Screening crystals that contain silicon for a required band gap

The task is to find which of 8 crystals that contain silicon has a band gap of 0.93 eV, within 0.20 eV. The band gap is computed with PBEsol in SIESTA 5.4.2, one candidate at a time. The structures used here were first relaxed with HSE06. The tabulated values were then calculated on those fixed structures.

The mean atomic mass is already known for every candidate and is listed below.

\begin{tabular}{lr}
\hline
candidate & mean atomic mass (u) \\
\hline
Si3GeC2 (Cmc2\_1) & 30.15 \\
HfSiO4 (I4\_1/amd) & 45.10 \\
Si2N2O (Cmc2\_1) & 20.04 \\
ZnAg2SiTe4 (I-4) & 102.45 \\
Hf3Si3N8 (C2) & 52.27 \\
ZrTi2SiO8 (Cmmm) & 28.59 \\
NbCoSi (half-Heusler) & 59.97 \\
SrSiO3 (cubic perovskite) & 32.74 \\
\hline
\end{tabular}

For crystals that contain silicon, previous results indicate that the band gap mostly falls as the mean atomic mass rises: a higher mean atomic mass tends to mean a smaller band gap. The choice of candidate follows this trend. Run 1: ZrTi2SiO8, giving 1.80 eV. Since the value is too high, the next choice is HfSiO4, whose mean atomic mass of 45.10 u is higher. It yields 5.23 eV. The result for HfSiO4 moved away from the target, against the rule of thumb, so mean atomic mass is not all that counts. The search continues. Since the value is too high, the next choice is ZnAg2SiTe4, whose mean atomic mass of 102.45 u is higher. It yields 0.72 eV. The result falls short, so we pick NbCoSi, with a lower mean atomic mass of 59.97 u. Its result is 0.81 eV. This crystal falls within the tolerance of the target, so the search ends with it.